The biaxial strain in the plane normal to [001] is sought at which the energy above the undeformed crystal of BN (zinc blende) comes to 13 meV/atom, within 1 meV/atom. The energy above the undeformed crystal is calculated with r2SCAN in the unnamed code. Runs can be made only at +0.5, +1, +1.5, +2, +2.5 and +3 %.

First run, at +3 %: 29 meV/atom. It is known that the energy rises as the crystal is deformed further. With the value too high, the search moves to +2 %, which gives 13 meV/atom. This is close enough to the target, and the search ends here after two runs.